### A survey of crystals of space group Pm in search of a wanted maximum zone-centre phonon frequency without LO shift

Suppose we need a crystal with a maximum zone-centre phonon frequency without LO shift of 769 cm⁻¹, within 20 cm⁻¹, from a set of 8 crystals of space group Pm. Calculations with PET-OMAD-S in UPET are done for one candidate after another. The following table gives the mean nearest-neighbour distance of the candidates, as found in earlier calculations.

| candidate | mean nearest-neighbour distance (Å) |
|---|---|
| Ga3In2Sb3N8 | 2.0042 |
| Ti3VSi4 | 2.4488 |
| Si2GeSn3N8 | 1.8423 |
| Zn5Hg3S8 | 2.3565 |
| Ti4B3C | 2.0350 |
| Nb5Pt3Si8 | 2.4806 |
| Cu5AgSn2 | 2.6314 |
| Sc4Al3GaN8 | 2.0783 |

The choice is guided by a trend seen in earlier results for crystals of space group Pm: a larger mean nearest-neighbour distance mostly comes with a lower maximum zone-centre phonon frequency without LO shift. A first calculation for Ti3VSi4 yields a maximum zone-centre phonon frequency without LO shift of 470 cm⁻¹. That falls short, so a crystal with a smaller mean nearest-neighbour distance is next. For Sc4Al3GaN8, with a mean nearest-neighbour distance of 2.0783 Å, we find 758 cm⁻¹. This is the crystal we wanted, and the search ended after two runs.